Which of the crystals of space group R-3m has the wanted Young's modulus

Among 12 crystals of space group R-3m, I searched for one with a Young's modulus of 106 GPa, to within 10 GPa, calculating candidates one by one with PET-OMat-S in UPET.

The volume per atom of each candidate is known from earlier calculations:

```
candidate   volume per atom (Å³)
HfNb6N7                   11.162
Nb3Al4C6                  11.463
ZrNb6N7                   11.215
Zr4HfN5                   12.043
Sc2AlAg5                  18.349
Be2GaCo4Ge                10.385
ZnSiN2                     8.794
NaAgCl2                   22.605
TiNb6N7                   10.839
Hf2WMo2C5                 11.206
CsK3Cl4                   35.232
CdFe6Si                   12.272
```

Earlier results for crystals of space group R-3m show that those with a larger volume per atom mostly have a lower Young's modulus. I use this to guide the choice.

I start with Zr4HfN5, which gives 331 GPa. The result is too high. Next is NaAgCl2, whose volume per atom is larger at 22.605 Å³, and it gives 23 GPa. The last two results define a straight line that reaches the target at a volume per atom of about 19.759 Å³. Of the candidates not yet calculated, Sc2AlAg5 (18.349 Å³) is closest, and its result is 53 GPa. That is too low, so I take a crystal with a smaller volume per atom: CdFe6Si, with 12.272 Å³. It gives 99 GPa. The result for CdFe6Si is 99 GPa, which meets the target. In total I made four runs.